## Finding the biaxial strain in the (001) plane at which CsF (rock salt) reaches a target band gap

The aim of this numerical experiment is to find the biaxial strain in the (001) plane at which the band gap of CsF (rock salt) reaches 4.98 eV, within 0.01 eV, using vdW-DF2 calculations in SIESTA. Within the present set of calculations, the setting can take only the values 0, +0.75, +1.5 and +2.25 %, and values in between are not accessible.

We begin at 0 %, where the calculation yields 5.12 eV. With the first run placed at the outermost setting and its result above the target, every remaining candidate lies on one side. The next step is +1.5 %, and it gives 4.98 eV. The result therefore agrees with the target of 4.98 eV within the tolerance, and no further runs are needed.